## NaZn2TlF6 (Pmm2): adjusting pressure to reach a chosen mean nearest-neighbour distance

Goal: find the pressure at which the mean nearest-neighbour distance of NaZn2TlF6 (Pmm2) reaches 2.1152 Å, within 0.0020 Å. We run PBEsol calculations in VASP. The setup allows runs at 0, 2.5, 5 and 7.5 GPa and at no other settings.

The run at 0 GPa gives 2.1465 Å. The value so far is too high. Since pressure usually brings the atoms closer together, the next run moves to 5 GPa, which gives 2.1166 Å. The result falls within the tolerance, and the search ends.